**Setting the biaxial strain in the (111) plane to match a wanted band gap for NaBr (rock salt)**

This search looks for the biaxial strain in the (111) plane that brings the band gap of NaBr (rock salt) to 3.953 eV within 0.005 eV, using SIESTA 5.4.2 with PBE+SOC. Calculations are possible at -1.5, -0.75, 0, +0.75 and +1.5 %, and at no other settings.

The first run, at 0 %, gives 4.047 eV. Too high so far. A second run at -1.5 % will show which direction to take, and it gives 4.052 eV.

That moved away from the target. We go the other way, to +1.5 %, and get 3.953 eV. This is within the tolerance of the target, so the search stops here.